## Tuning the bulk modulus of YS (rock salt) through the share of S replaced by Se

Which share of S replaced by Se gives YS (rock salt) a bulk modulus of 87.3 GPa? We accept any result within 0.8 GPa. To find out, we run PBEsol calculations in VASP. Keep in mind that only a few settings are available. They are 0, 25, 50, 75 and 100 %.

First we try 50 %. We obtain 94.8 GPa. The result is above the target. We do not yet know the direction to move. We try 25 % and get 99.4 GPa.

Let us use a straight line through the last two results. It suggests about 91 %. The closest setting we can run is 100 %. The result there is 87.8 GPa. That is what we wanted. The target of 87.3 GPa is reached within the tolerance, and the search ends after three runs.